### Share of Zn replaced by Hg as a control parameter for the longitudinal speed of sound of ZnTe (zinc blende)

For ZnTe (zinc blende), the share of Zn replaced by Hg is varied until the longitudinal speed of sound comes within 0.050 km/s of 3.463 km/s, with each setting calculated in VASP 6.6.1 at the PBEsol level. No setting other than 0, 25, 50, 75 and 100 % can be used in a run.

At 75 %, a value of 2.950 km/s is obtained in the first run. Because a single run gives no indication of how the setting should be changed to raise the value, a second run is performed at 25 %. The result is 3.430 km/s. The search therefore ends, the target of 3.463 km/s having been reached within the tolerance after two runs.